Which of the crystals of space group R3c has the wanted formation energy

Which of 14 crystals of space group R3c has a formation energy of −2.27 eV/atom, within 0.08 eV/atom? The formation energy is calculated for one candidate at a time with PBEsol in VASP.

The table lists the volume per atom of every candidate, taken from earlier calculations.

```
candidate	volume per atom (Å³)
ZrMnO3	12.0
AlGaS3	17.5
Zr3CN	14.6
CdSnO3	12.5
CrSnO3	11.0
NbAgS3	19.6
CrBiO3	11.6
TiFeO3	10.1
LiVF3	10.7
AlFeO3	9.3
TaAgS3	19.6
GaInS3	19.9
HfCdO3	12.6
ZnGeSe3	21.3
```

Within crystals of space group R3c, earlier results link a larger volume per atom to a higher formation energy in most cases. This points the search to the next candidate.

Starting with CrBiO3, we obtain a formation energy of −1.65 eV/atom. Since the value exceeds the target, TiFeO3 follows, with a smaller volume per atom of 10.1 Å³. It yields −2.27 eV/atom. This crystal is therefore the one sought, and the search ends after two runs.